For NbFeSb (half-Heusler), the bulk modulus depends on pressure. The aim is a value of 213 GPa, within 3 GPa. The calculations are done with PBEsol in VASP. The settings at which a calculation may be performed are restricted to 0, 3, 6 and 12 GPa.

The search begins at 3 GPa. There the value is 198 GPa. The value is too low. With one run, the direction is open. A second run at 12 GPa yields 236 GPa. The last two runs give a straight line. That line hits the target at roughly 6.6 GPa. So the next run is at 6 GPa. It yields 211 GPa. The target is 213 GPa, and this is within the tolerance. We stop here.